# Finding the share of S replaced by Te that gives PbS (rock salt) a chosen Debye temperature

In this search, the setting that changes is the share of S replaced by Te, and the goal is a Debye temperature of 233.47 K for PbS (rock salt), within 2.00 K. All runs use r2SCAN in VASP. Only the following settings can be computed: 0, 25, 50, 75 and 100 %.

The search opens at 50 %, with a result of 201.98 K.

Since the result lies below the target and one run says nothing about the trend, a second run follows at 0 %. The result is 232.68 K. That result lies within the tolerance, and the search ends here, after two runs.